For Ti2O3 (R-3c) we ask which strain along [1-100] under uniaxial stress gives a density of states near the Fermi level of 0.49 states/eV per atom within 0.01 states/eV per atom. The answer comes from a series of SOGGA11 calculations carried out in VASP. Keep in mind that the structures were not relaxed with the same method: the relaxation was done with r2SCAN. Only -1.5, 0, +1.5 and +3 % can be chosen as settings for a run.

The starting run at 0 % comes out at 0.56 states/eV per atom. Too high. With only one point we do not yet know which way to move, so we run at -1.5 % and get 0.59 states/eV per atom.

A linear estimate from the last two runs puts the target near +3.5 %. We run at +3 %, the closest available setting, and get 0.49 states/eV per atom. With this, we are within the tolerance of the target, and no further runs are needed.